The task is to find which of 11 crystals of space group I4/mmm that contain oxygen has a minimum direct gap of 1.0 eV, within 0.1 eV. The minimum direct gap is calculated for one candidate at a time with r2SCAN in the unnamed code.

The candidates and their formation energy, known from earlier calculations, are as follows.

```
candidate,formation energy (eV/atom)
In2Pb3O5F2,-1.7036
Li2Nb2PbO7,-2.5258
Mg4Bi2O,-0.9657
Cd2SiO4,-1.8179
BaO2,-2.0883
Ba8Sb4H2O,-1.4182
SrO2,-2.0910
Zr3TiO8,-3.4985
Ba3Lu2O6,-3.2773
K2Na2I2O,-1.4905
CaO2,-2.0814
```

Within crystals of space group I4/mmm that contain oxygen, earlier results associate a higher formation energy mostly with a smaller minimum direct gap, which guides the choice. The search begins with Cd2SiO4, which gives 2.7 eV. Since the value exceeds the target, the search moves to a higher formation energy and takes Mg4Bi2O (-0.9657 eV/atom). Its result is 1.0 eV. The result agrees with the target of 1.0 eV within the tolerance, and this crystal is therefore the one that was sought.